Searching crystals that contain gallium for a crystal with the elastic constant C44 I need

Among 8 crystals that contain gallium, I looked for one with an elastic constant C44 of 69.2 GPa (within 3.0 GPa), calculating the candidates one after another with PET-OMAD-S in UPET.

The table below lists the formation energy for each candidate, taken from earlier calculations.

| candidate | formation energy (eV/atom) |
|---|---|
| GaMoSi (P3_212) | -0.390 |
| GaInAs2 (R3m) | -0.228 |
| AlGa4Sb5 (I-4m2) | -0.122 |
| Al2GaInBN5 (R3m) | -0.682 |
| Al3Ga2BSb6 (P3m1) | 0.059 |
| ScAl2Ga3N6 (P3m1) | -1.056 |
| AlGa2In2N5 (I-4m2) | -0.499 |
| AlGa3Bi4 (P-43m) | 0.073 |

For crystals that contain gallium, earlier results show that the elastic constant C44 is mostly lower where the formation energy is higher, so the search follows that trend. The first candidate is GaInAs2, and its elastic constant C44 comes out at 25.1 GPa. Being too low, this calls for a candidate with a formation energy that is lower. Al2GaInBN5, at -0.682 eV/atom, gives 65.2 GPa. The value falls short, so the next choice is ScAl2Ga3N6, whose formation energy of -1.056 eV/atom is lower. Its result is 68.6 GPa. This is the crystal we were looking for, so the search stops here.